Finding the share of Al replaced by Pb that gives LaAlO3 (R-3c) a chosen lattice parameter a

For LaAlO3 (R-3c) we are looking for the share of Al replaced by Pb that gives a lattice parameter a of 5.5637 Å, with a tolerance of 0.0080 Å. The calculations use SevenNet-l3i5 in SevenNet. The settings we can run are 0, 7.14, 12.5 and 25 %, and those are the only ones available to us.

The first run is at 0 %, and it gives 5.4121 Å. Starting at the edge of the available settings gave a value below what we want. Nothing lies past that edge, so the search can only continue inward, with 12.5 %. That run gives 5.5342 Å.

We moved in the right direction but fell short. The next run is further on, at 25 %, and gives 5.5689 Å. That falls within the tolerance, so we are done.